Runs with SCAN in GPAW are used to find a crystal with an effective hole mass of 2.56 mₑ, within 0.06 mₑ. There are 8 crystals that contain cadmium to choose from, and they are calculated one at a time. A prior relaxation with r2SCAN provided the structures for these calculations.

The table shows the minimum direct gap for each candidate. These values were obtained in earlier calculations.

| candidate | structure | minimum direct gap (eV) |
|---|---|---|
| CdPbSeS | P3m1 | 1.130 |
| Cd4TeSe3 | Cm | 0.679 |
| CaMg2CdS4 | Cm | 3.045 |
| MgCdSe2 | P3m1 | 1.712 |
| CdZnS2 | P-4m2 | 1.825 |
| CaMg2CdO4 | Cm | 2.360 |
| ZnCdTe2 | P3m1 | 1.003 |
| ZnCdO2 | P3m1 | 0.327 |

For crystals that contain cadmium, earlier results link minimum direct gap and effective hole mass. A higher value of one mostly comes with a higher value of the other. The choice of candidates follows this. The first candidate is Cd4TeSe3. Its effective hole mass comes out as 0.21 mₑ. The target is higher than this. A larger minimum direct gap is needed. CaMg2CdO4, with 2.360 eV, yields 2.53 mₑ. The tolerance is met. The search ends after two runs.